**Finding the pressure that gives Zr2CrMo5N8 (P2/m) a set lattice parameter b**

Target: a lattice parameter b of 2.8969 Å for Zr2CrMo5N8 (P2/m), within 0.0020 Å. Calculations with MACE-MPA-0 in MACE 0.3.16 search over pressure. The search is limited to runs at 0, 3, 6 and 9 GPa.

The first run, at 0 GPa, gives 2.9186 Å. It is known that pressure usually shortens the lattice parameters. With the current value too high, the next setting is 6 GPa, giving 2.8969 Å. That is close enough to 2.8969 Å, within tolerance, so no further run is made.